## Search over biaxial strain in the (11-20) plane for a wanted band gap of GaN (wurtzite)

The biaxial strain in the (11-20) plane at which the band gap of GaN (wurtzite) reaches 1.76 eV, within 0.03 eV, was determined by calculations with PBE in FLEUR MaX-R8.1. All structures used here had first been relaxed with PBEsol. The settings at which runs are possible are limited to 0, +1.2, +2.4 and +3.6 %.

A value of 1.96 eV was obtained from the first run, at 0 %. Since the first run already used an extreme setting and its value came out too high, the search could only continue in one direction. The next run was made at +2.4 %, which gave 1.53 eV. By a linear estimate through the last two runs, about +1.1 % would be needed. At +1.2 %, the nearest setting available, 1.75 eV was obtained. This lies within the tolerance, and the search was stopped after three runs.

A complete list of the runs is given below, in chronological order.

| strain (%) | band gap (eV) |
|---|---|
| 0 | 1.96 |
| 2.4 | 1.53 |
| 1.2 | 1.75 |